Calculations with PBEsol in VASP were used to find the share of O replaced by Se at which PdO (P4_2/mmc) has a lattice parameter a of 3.41 Å, within 0.03 Å. Runs can only be carried out at the following settings: 0, 25, 50, 75 and 100 %.

The first run, at 50 %, gave 3.27 Å. Too low a value was obtained, and one run does not show which way to go. A second run at 75 % gave 3.40 Å. This agrees with the target of 3.41 Å within the tolerance. In total, two runs were made.